### Crystals of space group I-4m2 that contain phosphorus screened for a target shear modulus

Which of 11 crystals of space group I-4m2 that contain phosphorus has a shear modulus of 39.66 GPa, within 1.00 GPa? To answer this, the shear modulus was calculated for one candidate at a time with PBE in GPAW. For reference, the table below lists the volume per atom of all candidates, taken from earlier calculations.

| candidate | volume per atom (Å³) |
|---|---|
| AlIn2SbP2 | 27.08 |
| LuYP2O8 | 12.09 |
| YScP2O8 | 11.58 |
| Ga3SbP2 | 23.92 |
| Y2AsPO8 | 12.91 |
| In2BP3 | 20.71 |
| AlIn2P3 | 24.33 |
| In3AsP2 | 27.28 |
| LuScP2O8 | 11.39 |
| Al3Sb2P | 26.71 |
| Al2TlP3 | 23.05 |

Since, for crystals of space group I-4m2 that contain phosphorus, a larger volume per atom has mostly been found together with a lower shear modulus, this trend served as a guide for the choice.

For AlIn2P3, the first candidate, the result is 35.96 GPa. Below target. Next is Al2TlP3, chosen for its smaller volume per atom (23.05 Å³), with the result 38.24 GPa. A straight line through the last two results puts the target at a volume per atom of about 22.25 Å³. Of the remaining candidates, In2BP3 comes nearest (20.71 Å³) and gives 40.05 GPa. Because this result lies within the tolerance, this crystal is the one sought, identified after three runs.